Screening single layers for a prescribed ionisation energy

Among 13 single layers, one is to be found whose ionisation energy equals 7.412 eV within a tolerance of 0.100 eV. The candidates are calculated one after another, with optB86b-vdW in VASP. The crystal structures had been relaxed with r2SCAN+D3(BJ) before these calculations were made. Earlier calculations give the band gap of the candidates, which is tabulated below.

| candidate | band gap (eV) |
|---|---|
| GaSe | 2.018 |
| BiSbTe3 | 0.765 |
| BiBrO | 2.454 |
| Sn4TeSe4S3 | 0.695 |
| GaTe | 1.518 |
| AsPTe3 | 0.415 |
| HfS2 | 1.293 |
| PtSn2S6 | 1.472 |
| AlClO | 5.943 |
| NbI2O | 0.896 |
| InSbS | 1.790 |
| Cd2I3Cl | 2.196 |
| TiGeTe6 | 0.376 |

Earlier results for single layers show that those with a larger band gap mostly have a higher ionisation energy. This is used to guide the choice of the next candidate.

The search is begun with PtSn2S6, for which 6.449 eV is obtained. The value lies below the target. A candidate with a larger band gap is therefore needed, and BiBrO, with 2.454 eV, is calculated, giving 7.398 eV. The crystal sought has thus been found, after two runs.